Tuning the minimum direct gap of BeO (P4_2/mnm) by biaxial strain in the (001) plane

At which biaxial strain in the (001) plane does the minimum direct gap of BeO (P4_2/mnm) come to 6.991 eV, to within 0.030 eV? This question is addressed through PBEsol+D3 calculations carried out in SIESTA. It should be noted that results can be obtained only at -2, -1, 0, +1 and +2 %.

The initial run was made at 0 % and produced 7.107 eV.

The result lies above the target. Since one run alone does not indicate the direction of change, a further calculation was performed at +1 %. It gave 6.973 eV.

The result is within the tolerance, so no further runs are required.